For In2O3 (C2/m), we look for the share of In replaced by Sc that gives a mean nearest-neighbour distance of 2.062 Å within 0.002 Å. The mean nearest-neighbour distance is calculated with PBEsol, using the unnamed code. For this question, the set of allowed settings is fixed: 0, 33.3, 66.7, 83.3 and 100 %.

The first setting tried is 0 %, which gives 2.136 Å. The result of the first run, made at the edge of the range of settings, was above the target. This leaves settings on one side only. Of these, 33.3 % is run next, with the result 2.121 Å. The target is not yet reached, but the direction is correct. The next setting is 66.7 %, which gives 2.082 Å. The linear estimate from the last two runs is about 84 %. At 83.3 %, the nearest available setting, the result is 2.068 Å. The last step went the right way but not far enough. The next run is further on, at 100 %. It gives 2.063 Å. No further runs are needed, because this value is within the tolerance. In total, the search took five runs.